### Finding a crystal with a wanted density among crystals that contain titanium

Here we look for a crystal with a density of 10.992 g/cm³, within 0.200 g/cm³, among 8 crystals that contain titanium. One candidate at a time is calculated with SevenNet-0 using SevenNet 0.13.0.

The mean atomic mass of each candidate is already known, as listed in the table below.

| candidate | mean atomic mass (u) |
|---|---|
| TiWN (P3m1) | 81.9 |
| TiNb5N6 (Cmmm) | 49.7 |
| TiTa2Nb2Ru5 (P4/mmm) | 110.1 |
| SrCaTi2O6 (Pmm2) | 31.9 |
| TiNbCu2 (P4mm) | 67.0 |
| Ba3ZrTi2O9 (P-3m1) | 49.5 |
| BaSrTi2O6 (Fm-3m) | 41.7 |
| TiTa4WC6 (C2/m) | 85.6 |

Since earlier results for crystals that contain titanium show that a higher mean atomic mass mostly comes with a higher density, the mean atomic mass gives us a hint about where to look.

The first candidate is SrCaTi2O6, and its density comes out as 4.326 g/cm³. This is too low, so a crystal with a higher mean atomic mass is taken next: TiWN, with 81.9 u. It gives 11.386 g/cm³. Because the result is too high, we choose TiNbCu2, whose mean atomic mass of 67.0 u is lower. Its result is 7.564 g/cm³. So far the search has not found a match. From the results and the rule that guided the search, the crystal we want should have a mean atomic mass between 67.0 u and 81.9 u, yet none of the remaining candidates falls in that range. The closest result came from TiWN, with 11.386 g/cm³.